Which of 10 films with (111) faces has a surface energy of 3.528 J/m², within 0.070 J/m²? The surface energy is calculated for one candidate at a time with r2SCAN in VASP 6.6.1. Earlier calculations provide these values of the mean nearest-neighbour distance:

| candidate | crystal structure | film | mean nearest-neighbour distance (Å) |
|---|---|---|---|
| Ru2P(111) | antifluorite | 15.8 Å | 2.3748 |
| Mg2Si(111) | antifluorite | 14.6 Å | 2.7119 |
| InAg3(111) | Cu3Au type | 7.2 Å | 2.9385 |
| CuAu3(111) | Cu3Au type | 9.2 Å | 2.7674 |
| Cs2TeCl6(111) | Fm-3m | 12.0 Å | 2.8009 |
| Cs2SnCl6(111) | Fm-3m | 17.9 Å | 2.7239 |
| Ni3Ge(111) | Cu3Au type | 4.1 Å | 2.4399 |
| AgAu3(111) | Cu3Au type | 7.0 Å | 2.9033 |
| CaCl2(111) | fluorite | 7.6 Å | 2.8982 |
| Cr(111) | bcc | 4.1 Å | 2.1563 |

For films with (111) faces, the surface energy mostly falls as the mean nearest-neighbour distance rises. Earlier results show this. The choice of the next candidate follows it.

The first run is for Ru2P(111). Its surface energy is 1.882 J/m².

This is too low. A crystal with a smaller mean nearest-neighbour distance is next: Cr(111), with 2.1563 Å. It gives 3.574 J/m².

This crystal is the one sought. The search ends.